# Adjusting pressure to reach a target band gap in AgInTe2 (I-42d)

At which pressure does AgInTe2 (I-42d) have a band gap of 0.54 eV, to within 0.01 eV? Calculations with r2SCAN in VASP 6.6.1 are used to answer this. At present, the calculations can be carried out at 0, 1, 2, 3 and 4 GPa only.

Starting at 4 GPa, the calculation gives 0.73 eV. Starting from an end setting gave a result that is too high. The search therefore proceeds in the one direction left open, to 3 GPa, where the result is 0.68 eV.

Following a linear estimate from the last two results, the target lies near 0.2 GPa, so the next run is at 0 GPa. It gives 0.53 eV. Being within the tolerance, this result concludes the search.